Which of 13 films that contain silicon has a work function of 4.625 eV, within 0.040 eV? We answer this by calculating the work function of one candidate after another with r2SCAN in the unnamed plane-wave code.

The following table lists the mean nearest-neighbour distance of the candidates, taken from earlier calculations.

\begin{tabular}{lrrr}
\hline
candidate & crystal structure & film & mean nearest-neighbour distance (Å) \\
\hline
SiGe4Sn3(100) & – & 11 Å, Si at the surface & 2.64 \\
NbWSi2C4(11-20) & P3m1 & 6.3 Å & 1.89 \\
Si6GeC(11-20) & R3m & 7.4 Å & 2.16 \\
LaAlSi2(11-20) & P-3m1 & 4.2 Å & 2.59 \\
NiRuSi2(100) & Pmn2\_1 & 9.0 Å & 2.30 \\
NiPdSiGe(100) & Pmn2\_1 & 10.3 Å & 2.33 \\
TiTaSi2Ge2(100) & C2 & 4.2 Å & 2.52 \\
ZrTi2Ta3Si6(100) & – & 10 Å, Zr at the surface & 2.58 \\
IrRuSi2(110) & P4/mmm & 14.8 Å & 2.46 \\
ZrNi2Si2(100) & I4/mmm & 11.2 Å & 2.35 \\
Ni3SiGe2(001) & – & 9 Å, Si at the surface & 2.29 \\
W2MoSi5Ge(010) & Cm & 6.8 Å & 2.54 \\
LaNi2SiSn(100) & I4mm & 8.5 Å & 2.41 \\
\hline
\end{tabular}

Among films that contain silicon, a larger mean nearest-neighbour distance mostly goes with a smaller work function, according to earlier results. The search uses this trend. For NiRuSi2(100), the first candidate, the work function comes out as 4.695 eV. This is above the target, so a crystal with a larger mean nearest-neighbour distance is next: NiPdSiGe(100), with 2.33 Å. It gives 4.636 eV. This matches the target of 4.625 eV, so the search ends with this crystal.